Which of 10 crystals of two elements has a minimum direct gap of 2.05 eV, within 0.09 eV? The minimum direct gap is calculated with PBEsol+D4 in the unnamed code, one candidate at a time. Each candidate's volume per atom is already known from earlier calculations, as listed below.

| candidate | structure | volume per atom (Å³) |
|---|---|---|
| AlSb | wurtzite | 28.61 |
| MgSe | zinc blende | 25.72 |
| MgSe | NiAs type | 19.90 |
| Na3Sb | P6_3/mmc | 28.45 |
| CaO | rock salt | 13.40 |
| SrC2 | I4/mmm | 18.17 |
| MgSe | rock salt | 19.82 |
| MgSe | wurtzite | 25.72 |
| Na3As | P6_3/mmc | 24.38 |
| AlAs | zinc blende | 22.45 |

Earlier results for crystals of two elements suggest that a larger volume per atom usually comes with a smaller minimum direct gap. The search uses this.

Starting with CaO gives 3.91 eV. The last result is too high. A larger volume per atom points to AlAs (22.45 Å³), which gives 2.04 eV. A match. Search finished after two runs.